# Searching over the biaxial strain in the (001) plane for a wanted density of FeP4 (C2/c)

Here we search for the biaxial strain in the (001) plane that gives FeP4 (C2/c) a density of 4.330 g/cm³, to within 0.020 g/cm³. The calculations are done with PET-OMat-S, using UPET. It helps to know from the start that runs are possible only at -4.5, -3, -1.5 and 0 % and at no setting in between.

The search starts at 0 %, where the result is 4.112 g/cm³. Let us use what we know from physics. The current value is too low, and stretching a crystal usually lowers its density. That points us toward −1.5 %, and the calculation gives 4.215 g/cm³.

A straight line through the last two runs reaches the target at about −3.2 %. The nearest setting available is −3 %, and it gives 4.322 g/cm³. This is within the tolerance, so we stop. In total the search needed three runs.